### Screening of crystals of four elements for a target minimum direct gap

Among 12 crystals of four elements, a crystal with a minimum direct gap of 1.49 eV, within 0.20 eV, is sought. Candidates are calculated one after the other with r2SCAN in VASP. For each candidate, the formation energy has been determined in earlier calculations. These values are collected in the table below.

\begin{tabular}{lr}
\hline
candidate & formation energy (eV/atom) \\
\hline
SrZn2AsP (P4mm) & -0.697 \\
Sr2HfSiO6 (Fm-3m) & -3.451 \\
Zr2HfPb3O9 (P3m1) & -2.796 \\
Zr2Sn2SeS7 (Cm) & -1.063 \\
Li4GeCO6 (C2) & -2.031 \\
KSn2BiO6 (Fm-3m) & -1.583 \\
LiLaV2O7 (I-4m2) & -2.872 \\
SrAlSnH (P3m1) & -0.549 \\
MgZnSiO4 (C2/m) & -2.606 \\
Sc3Al2InN6 (C2) & -1.476 \\
Al3Ga2InAs6 (P31m) & -0.520 \\
NaLaHf2O6 (Amm2) & -3.600 \\
\hline
\end{tabular}

Among crystals of four elements, a higher formation energy has mostly been found together with a smaller minimum direct gap in earlier results. The choice of the next candidate is guided by this.

A first calculation was made for NaLaHf2O6, giving 4.50 eV. That is too high, so the next candidate should have a higher formation energy: KSn2BiO6, with a formation energy of -1.583 eV/atom. It gives 1.67 eV. Since this crystal meets the target, it is taken as the result of the search, which required two runs.